Using GPAW with WC, runs at several settings were made to find the pressure at which the density of HfAu2 (I4/mmm) is 17.722 g/cm³, within 0.040 g/cm³. Only the settings 0, 3, 6 and 9 GPa were available for the runs.

At 0 GPa, the first calculation gives 17.415 g/cm³.

Physics gives a clear hint here: pressure raises the density. With the value too low, the next setting to try was 3 GPa, and it produced 17.706 g/cm³. This is close enough to the target of 17.722 g/cm³, so the search ended after two runs.